We look for the biaxial strain in the (001) plane at which the volume per atom of ZnGa4CdO8 (C2/m) reaches 11.52 Å³, within 0.01 Å³, using GFN1-xTB in tblite. Only the settings -1, -0.5, 0, +0.5 and +1 % are available for runs.

At 0 %, the first result is 11.49 Å³.
So far the result is too low. Given that stretching a crystal usually gives it more volume, +1 % is the natural next step, and it gives 11.63 Å³.
The target lies between the results at 0 % and +1 %, so the next run is at +0.5 %. It gives 11.56 Å³.
Closest to 11.52 Å³ is 0 %, with 11.49 Å³, but it still lies outside the tolerance, as does its neighbour in the pair 0 % and +0.5 %. The target lies between their results. Drawing a straight line between them, it would be met at about +0.21 %.